# Setting the lattice parameter a of NiCu (R-3m) by varying the pressure

At what pressure does the lattice parameter a of NiCu (R-3m) reach 2.4622 Å, to within 0.0010 Å? We answer this with PBEsol calculations in Quantum ESPRESSO. Since calculations could be done at 0, 2, 4 and 6 GPa only, the question must be answered among these values.

At 0 GPa, the starting point, the result is 2.4708 Å. 2 GPa is the next choice: the value is too high, and pressure usually shortens the lattice parameters. It yields 2.4618 Å. The result is therefore acceptable and no further runs are needed.